# Matching a target surface energy within films with (010) faces

Among 8 films with (010) faces, we look for a surface energy of 0.324 J/m² within 0.040 J/m², running PBE+D3 calculations in SIESTA 5.4.2 for one candidate at a time. Earlier calculations give the mean nearest-neighbour distance for each candidate, as the table lists.

```
candidate,crystal structure,film,mean nearest-neighbour distance (Å)
CaHgF4(010),Cmmm,11.1 Å,2.249
BaSnS2(010),P2_1/c,18.0 Å,2.749
MgZnO2(010),Cmmm,3.9 Å,1.944
ZnHg2Te3(010),Imm2,20.6 Å,2.721
Cd4SeS3(010),Cm,10.6 Å,2.534
Mg2Zn3Te5(010),R3m,4.4 Å,2.673
SnSiO4(010),Cmmm,12.9 Å,1.871
LaSbO4(010),Pbcn,12.9 Å,2.073
```

Among films with (010) faces, a larger mean nearest-neighbour distance mostly goes with a lower surface energy, according to earlier results. The search uses this to pick candidates.

The first candidate is CaHgF4(010), and its surface energy comes out at 0.602 J/m². The last value lies above the target, so the next candidate needs a larger mean nearest-neighbour distance. We choose Cd4SeS3(010) (2.534 Å), which gives 0.528 J/m². Too high. We therefore turn to Mg2Zn3Te5(010), whose mean nearest-neighbour distance is larger at 2.673 Å, and obtain 0.384 J/m². A linear estimate from the last two results suggests a mean nearest-neighbour distance of roughly 2.731 Å. The closest remaining candidate is ZnHg2Te3(010), with 2.721 Å, whose calculation yielded 0.350 J/m². This is the crystal in question, and the search ends after four runs.